### Picking one of the films with (11-20) faces by its electron affinity

Which of 9 films with (11-20) faces has an electron affinity of 3.819 eV, within 0.100 eV? To find out, I calculated the electron affinity for one candidate at a time. I used RPBE in SIESTA. These calculations start from structures that had already been relaxed with PBEsol.

The next table shows one value per candidate. It is the band gap, taken from earlier calculations.

| candidate | crystal structure | film | band gap (eV) |
|---|---|---|---|
| MgCd3Se3S(11-20) | R3m | 10.6 Å | 1.930 |
| Y2AlInN4(11-20) | P3m1 | 7.2 Å | 1.400 |
| Ga4InSb5(11-20) | R3m | 4.4 Å | 1.149 |
| TaCuO3(11-20) | R-3c | 10.3 Å | 1.300 |
| AlIn3P4(11-20) | P3m1 | 10.2 Å | 1.619 |
| ZnSnN2(11-20) | P3m1 | 6.8 Å | 0.248 |
| AlInSbP(11-20) | R3m | 8.4 Å | 0.961 |
| LaLuY2O6(11-20) | P3m1 | 5.5 Å | 3.071 |
| GaInAs2(11-20) | R3m | 6.2 Å | 0.380 |

Among films with (11-20) faces, a larger band gap mostly goes with a smaller electron affinity. This is known from earlier results. It helps us choose the next candidate.

1. First, GaInAs2(11-20) is calculated. The result is 4.371 eV.
2. The last result is above the target. So I looked for a larger band gap. AlInSbP(11-20) has a band gap of 0.961 eV and gives 3.733 eV.

This crystal meets the target. No further candidates need to be checked.